A Fermi velocity of 3.14 ×10⁵ m/s, to within 0.10 ×10⁵ m/s, is sought among 12 crystals that contain scandium. One candidate at a time is calculated with PW91 in SIESTA. In the following table, the mean nearest-neighbour distance known from earlier calculations is shown for each candidate.

```
candidate	structure	mean nearest-neighbour distance (Å)
ScZnAlPd	F-43m	2.764
ScAg2	I4/mmm	2.915
MgSc2Al	Heusler	3.007
ScAg	CsCl type	2.969
ScGaP2	R-3m	2.624
ScGaAs2	R-3m	2.736
ScS	rock salt	2.607
ScAu2	I4/mmm	2.884
Sc2V	P-6m2	2.857
ScH2	fluorite	2.066
ScCu2	I4/mmm	2.671
Li2Sc	I4/mmm	2.885
```

The choice is guided by earlier results for crystals that contain scandium, in which the Fermi velocity is mostly lower where the mean nearest-neighbour distance is larger.

1. The search is begun with ScGaP2, for which 4.82 ×10⁵ m/s is obtained.
2. The value exceeds the target. Next, ScAg2 is chosen for its larger mean nearest-neighbour distance (2.915 Å), and 5.12 ×10⁵ m/s is obtained.
3. For ScAg2, the rule of thumb fails, as the result departs from the target. Other factors besides the mean nearest-neighbour distance must play a part, and the search proceeds. As the value lies above the target, MgSc2Al is selected, having a larger mean nearest-neighbour distance of 3.007 Å. It gives 3.10 ×10⁵ m/s.

The crystal looked for is thus identified, its result matching the target of 3.14 ×10⁵ m/s.